The question considered here is which biaxial strain in the (0001) plane brings the volume per atom of Sr3CoIrO6 (R-3c) to 13.43 Å³, to within 0.04 Å³. It is answered by calculations in VASP 6.6.1 with PBEsol. Runs were possible at 0, +1.5, +3 and +4.5 % only, and the discussion below is confined to these settings.

As a starting point, the calculation at 0 % gives 13.17 Å³. At +3 %, the calculation gives 13.75 Å³. This setting was selected because the preceding value was too low and because stretching a crystal usually gives it more volume. A linear estimate based on the last two runs places the target near +1.3 %. The closest setting that can be used is +1.5 %, and there the result is 13.45 Å³. The deviation from the target is within the tolerance. The search is accordingly complete after three runs.